# Candidates among crystals that contain tungsten with a prescribed Young's modulus

Here the aim was a Young's modulus of 405.7 GPa, within 10.0 GPa, among 12 crystals that contain tungsten. Each candidate was calculated in turn at the PET-OMat-S level in UPET. The formation energy of each candidate, known from earlier calculations, is listed in the following table.

| candidate | formation energy (eV/atom) |
|---|---|
| V3Ir4W (Imm2) | −0.4207 |
| NbW4 (Fmmm) | −0.0296 |
| HfWB (P3m1) | −0.2461 |
| AgIrWMo (Pmm2) | 0.1980 |
| TaAgW2 (Cmm2) | 0.2178 |
| WMoC (R3m) | −0.0565 |
| TaW2CN2 (P3m1) | −0.4825 |
| NbVW2Si4Ge4 (Pmma) | −0.1984 |
| Co4Ni3W (P-4m2) | 0.0105 |
| TaVW2 (P2/m) | −0.0542 |
| WSi2 (P6_222) | −0.2633 |
| TaWCN (Pmm2) | −0.6588 |

Earlier results for crystals that contain tungsten show that those with a higher formation energy mostly have a lower Young's modulus, and this trend guided the choice of candidates.

1. Starting with HfWB, we obtain a Young's modulus of 201.9 GPa.
2. With the value below the target, we turned to TaWCN, whose formation energy is lower at −0.6588 eV/atom, giving 603.2 GPa.
3. Following the linear estimate of about −0.4557 eV/atom for the formation energy, the next candidate was TaW2CN2 (−0.4825 eV/atom), which yields 490.0 GPa.
4. From the last two results, a straight line meets the target at a formation energy of roughly −0.3512 eV/atom. Among those left, V3Ir4W is nearest with −0.4207 eV/atom, and its result is 275.1 GPa.

With the results in hand and the search rule applied, the wanted crystal is expected to have a formation energy between −0.4825 eV/atom and −0.4207 eV/atom. Among the candidates not yet tried, none lies in that range, and the search therefore ends here. The closest value was found for TaW2CN2, namely 490.0 GPa.